At what biaxial strain in the (001) plane does the mean nearest-neighbour distance of CoNi3Pt2Si6 (P4mm) reach 2.3252 Å, within 0.0004 Å? We answer this with PBEsol calculations in VASP. Pick from -1, -0.5, 0, +0.5 and +1 %. Those are the only settings we can run.

Our first setting is 0 %. It gives 2.3273 Å. We are above the target, but one run gives no direction. The second run, at +0.5 %, gives 2.3250 Å. That is within the tolerance, so the search stops here.